The task: among 11 films with (001) faces, find one with a minimum direct gap of 1.84 eV, give or take 0.10 eV. Each candidate is calculated separately with r2SCAN+D3(BJ), using the unnamed code.

We start from the mean nearest-neighbour distance of the candidates, which earlier calculations provide:

```
candidate,crystal structure,film,mean nearest-neighbour distance (Å)
Ca2PN3(001),Cmce,16.8 Å,1.8798
LaSbO4(001),Pbcn,7.7 Å,2.0016
CO2(001),P4_12_12,4.2 Å,1.2857
SnO2(001),rutile,9.7 Å,1.9973
SiO2(001),rutile,9.4 Å,1.7087
Sr5TeSe4(001),I4/m,12.6 Å,3.1038
Li9Bi2Sb(001),Immm,21.0 Å,2.7707
Ag2SeO4(001),Fddd,12.5 Å,1.8573
Na2Be2O3(001),P2_1/c,12.3 Å,1.7741
BaTiS4(001),C2/c,5.6 Å,2.3069
ScN(001),rock salt,4.5 Å,2.1302
```

For films with (001) faces, earlier results show the mean nearest-neighbour distance and the minimum direct gap mostly moving in opposite directions, so a larger mean nearest-neighbour distance suggests a smaller minimum direct gap. That guides our choice. First up is Ca2PN3(001), with a result of 3.01 eV. Too high a result points to a larger mean nearest-neighbour distance, and BaTiS4(001), at 2.3069 Å, is calculated next, yielding 1.83 eV. This crystal meets the target, and we have found it after two runs.